**Finding a chosen maximum zone-centre phonon frequency without LO shift in one of the crystals that contain lead**

Goal: find among 10 crystals that contain lead one with a maximum zone-centre phonon frequency without LO shift of 494.49 cm⁻¹ within 30.00 cm⁻¹. Candidates are calculated one after another using PBEsol in the unnamed plane-wave code.

Known bulk moduli from earlier calculations, listed by candidate:

\begin{tabular}{lrr}
\hline
candidate & structure & bulk modulus (GPa) \\
\hline
PtPb & NiAs type & 114 \\
Si7PbC8 & Pm & 202 \\
MgSnPbBr6 & P312 & 33 \\
SnPb2S3 & P-3m1 & 60 \\
Sr2ZrPbO6 & Fm-3m & 146 \\
TiZn2PbO6 & R3 & 169 \\
CaTi2PbO6 & P4mm & 97 \\
BaZr2PbO6 & Fm-3m & 166 \\
Si7Ge4Pb & Cm & 76 \\
CdCu2PbTeS3 & Cm & 62 \\
\hline
\end{tabular}

Known trend for crystals that contain lead: bulk modulus and maximum zone-centre phonon frequency without LO shift mostly rise together. The choice of candidates follows this. Candidate 1 is CaTi2PbO6. The calculated maximum zone-centre phonon frequency without LO shift is 833.84 cm⁻¹. The value is too high, so the search moves to a lower bulk modulus. MgSnPbBr6 has 33 GPa, and its result is 201.49 cm⁻¹. Linear estimate from the last two results: bulk modulus of about 63 GPa. Nearest remaining candidate: CdCu2PbTeS3, 62 GPa. Result: 283.77 cm⁻¹. The value is too low, so the search moves to a higher bulk modulus. Si7Ge4Pb has 76 GPa, and its result is 476.74 cm⁻¹. This is the crystal that was looked for. The search ends here.